We look for the biaxial strain in the (001) plane that gives B2PN (Cm) a density of 3.101 g/cm³, within 0.006 g/cm³. Each run is a MACE-MPA-0 calculation in MACE. Runs were possible at a fixed set of settings only. These were -1.5, -0.75, 0, +0.75 and +1.5 %.

We start at -0.75 %. The result is 3.144 g/cm³. The current value is too high. Here the physics helps, since stretching a crystal usually lowers its density. The next setting is therefore 0 %. It gives 3.116 g/cm³.

Fitting a straight line to the last two runs gives about +0.40 %. So the next run is at +0.75 %. It gives 3.088 g/cm³. The search ends without a match. The target of 3.101 g/cm³ lies between the results for 0 % and +0.75 %, two neighbouring settings. Neither result is within the tolerance. The closest is +0.75 %, with 3.088 g/cm³. A straight line between the two results reaches the target at about +0.40 %.